**Lattice parameter a of NbC (rock salt) as a function of share of Nb replaced by W**

The aim here is to find the share of Nb replaced by W at which NbC (rock salt) has a lattice parameter a of 4.3486 Å, within 0.0050 Å. The lattice parameter a was calculated with LDA in SIESTA. Runs could be performed only at 0, 25, 50, 75 and 100 %.

The first run, at 0 %, gives 4.4332 Å. Because the first run was made at an extreme setting and its value came out too high, the search can move in one direction only. With 25 %, the result is 4.4031 Å. A straight line through the last two runs reaches the target at about 70 %. The nearest available setting is 75 %, which gives 4.3517 Å. The result falls within the tolerance, which completes the search after three runs.